Selection of a crystal with a chosen Debye temperature from crystals with the Heusler structure that contain ruthenium

This search runs through 8 crystals with the Heusler structure that contain ruthenium to find a Debye temperature of 281.6 K, allowing 6.0 K. Calculations with PET-MAD-S 1.6 in UPET are done for one crystal at a time. The table lists the volume per atom of each candidate, taken from earlier calculations.

| candidate | volume per atom (Å³) |
|---|---|
| LiIn2Ru | 16.9 |
| Ru2SiGe | 13.0 |
| TiAlRu2 | 13.9 |
| RuWGe2 | 14.3 |
| AlRu2Mo | 14.2 |
| TaAlRu2 | 14.5 |
| NbAgRu2 | 15.1 |
| TiNbRu2 | 15.4 |

For crystals with the Heusler structure that contain ruthenium, earlier results indicate that the Debye temperature is mostly lower where the volume per atom is larger. This serves as a guide.

1. For the first candidate, NbAgRu2, the calculated Debye temperature is 315.2 K.
2. Since the value is too high, the search moves to a larger volume per atom. TiNbRu2, with 15.4 Å³, gives 412.2 K.
3. The value for TiNbRu2 went against the rule of thumb, away from the target. This shows that the volume per atom does not account for everything. The search carries on. Since the value is too high, the search moves to a larger volume per atom. LiIn2Ru, with 16.9 Å³, gives 280.4 K.

The result matches the target of 281.6 K within the tolerance. This crystal is the one looked for.